**Targeting a given maximum zone-centre phonon frequency without LO shift within crystals of three elements**

Among 12 crystals of three elements, we seek one whose maximum zone-centre phonon frequency without LO shift is 590.1 cm⁻¹ within 20.0 cm⁻¹, calculating candidates one by one with r2SCAN in VASP.

Earlier calculations provide the volume per atom of all candidates, as summarized below.

| candidate | structure | volume per atom (Å³) |
|---|---|---|
| Zr2SN2 | P-3m1 | 14.60 |
| MgCdO2 | R3m | 14.02 |
| ScAlO3 | R3c | 9.77 |
| CsCaF3 | cubic perovskite | 18.49 |
| Al2InSb3 | I-4m2 | 31.31 |
| CsMg4P3 | P4/mmm | 25.17 |
| BaSnN3 | cubic perovskite | 15.46 |
| Sr2TiO4 | I4/mmm | 13.66 |
| TaAlCo2 | P4/mmm | 12.57 |
| CdGeSe2 | P4/mmm | 22.64 |
| BaSiF6 | R-3m | 12.99 |
| RbIn3Se2 | P6/mmm | 29.43 |

Earlier results for crystals of three elements show that those with a larger volume per atom mostly have a lower maximum zone-centre phonon frequency without LO shift, and this guides the choice of candidates.

1. The search opens with ScAlO3, at 723.5 cm⁻¹.
2. Since the result exceeds the target, the next choice is Zr2SN2, whose volume per atom of 14.60 Å³ is larger. It yields 589.7 cm⁻¹.

With this result the crystal sought is found, and no further candidates are examined.